At what thickness of a film with (11-20) faces does the mean nearest-neighbour distance of TiN (WC type) come to 2.041 Å, within 0.003 Å? To answer this, we carried out PBEsol calculations with Quantum ESPRESSO 7.5. Runs could be performed only at 5.7, 7.2, 8.6 and 10.1 Å.

A first run at 8.6 Å gives 2.029 Å. This lies below the target. To learn in which direction the value changes, a second run was made at 5.7 Å, giving 1.983 Å. The last step took the value further from the target. Going the other way, to 10.1 Å, gives 2.043 Å. This is within the tolerance of the target, and the search ends here.

The table below lists all runs described above, in the order in which they were carried out.

```
thickness (Å),mean nearest-neighbour distance (Å)
8.6,2.029
5.7,1.983
10.1,2.043
```